Setting the thickness of a film with (100) faces so that GeO2 (rutile) has the required minimum direct gap

Find the thickness of a film with (100) faces that brings the minimum direct gap of GeO2 (rutile) to 3.843 eV within 0.030 eV. Calculations use HSE06 in VASP. Before these calculations, the structures were relaxed with PBEsol. The runs are restricted to 4.4, 6.6, 8.9 and 11.1 Å, and no other settings are available.

Starting at 8.9 Å, the calculation gives 3.985 eV. The result is too high. To find the direction a second run is needed: at 4.4 Å it gives 4.452 eV. Reversing direction, at 11.1 Å the result is 3.856 eV. The result agrees with the target of 3.843 eV within the tolerance, so no further runs are needed.